## Target volume per atom of TeO2 (P4_12_12): scan over strain along [110] under uniaxial stress

Calculations with PET-OMAD-S in UPET 0.3.1 were run for TeO2 (P4_12_12) to find the strain along [110] under uniaxial stress giving a volume per atom of 14.15 Å³, within 0.03 Å³. The available settings were -3.6, -2.4, -1.2 and 0 %, and no runs were made at other values.

The search began with a run at -3.6 % and a result of 13.99 Å³. Because stretching a crystal usually gives it more volume, a value that was too low pointed towards -2.4 %. The run at -2.4 % gave 14.15 Å³. This was within the tolerance, and the search ended there.